## Screening crystals that contain oxygen by effective hole mass

To identify, among 10 crystals that contain oxygen, a crystal with an effective hole mass of 1.36 mₑ to within 0.06 mₑ, PBEsol calculations in GPAW are carried out for one candidate after another. The geometries used here are those obtained from an earlier relaxation with LDA. The table below lists the band gap of each candidate, taken from calculations carried out previously.

```
candidate         band gap (eV)
TiPbO4 (Cmmm)              0.93
SiGeSn2O8 (Immm)           1.70
TiOF2 (P4/mmm)             2.05
GeSnO3 (Amm2)              1.47
MgZn2CdO4 (Pm)             0.69
Zr2SnPbO6 (Pmm2)           1.46
SiSe2O6 (P2_1/c)           4.24
WAs2O7 (P2_1/c)            2.64
Zn4WO7 (F-43m)             2.60
ScGaIn2O6 (R3)             2.53
```

For crystals that contain oxygen, previous results indicate that the effective hole mass tends to be larger when the band gap is larger. This tendency informs which candidate is tried. For MgZn2CdO4, the first crystal calculated, the effective hole mass is 0.53 mₑ. The value lies below the target, and SiGeSn2O8, whose band gap of 1.70 eV is larger, is tried next. The result is 1.32 mₑ. The target of 1.36 mₑ is matched to within the tolerance, and the search among the crystals stops here.